The task is to find, among 12 crystals that contain iron, a crystal whose elastic constant C13 is 184 GPa within 5 GPa. We use SevenNet-l3i5 in SevenNet 0.13.0 and calculate one candidate after the other. Earlier calculations give the formation energy of each candidate, listed in the table below.

```
candidate   structure  formation energy (eV/atom)
ZrFeP           P-62m                     −1.0460
ScNbFeRu         P4mm                     −0.3155
MnFeCo3Ni3       P4mm                     −0.0126
Fe2Pd3Pt3        P4mm                     −0.1929
Ga2FeAu        P4/mmm                     −0.0808
Y4MgScFe2        R-3m                      0.2069
MnFe6Co        P4/mmm                     −0.0445
Fe3Pd2         P4/mmm                     −0.1091
MnFe3CoNi3      P-4m2                      0.0010
FeCoSn2        P6/mmm                     −0.1036
FeCo2Ni        I4/mmm                     −0.0568
CdFeCoPb         P4mm                      0.4631
```

For crystals that contain iron, a higher formation energy mostly goes with a lower elastic constant C13, according to earlier results. This helps us decide which candidate to try. We start with CdFeCoPb. Its elastic constant C13 is 86 GPa. The value is too low, so we choose Fe2Pd3Pt3, which has a lower formation energy of −0.1929 eV/atom. The calculation gives 183 GPa. The result is within the tolerance, and this crystal is the one the search was after.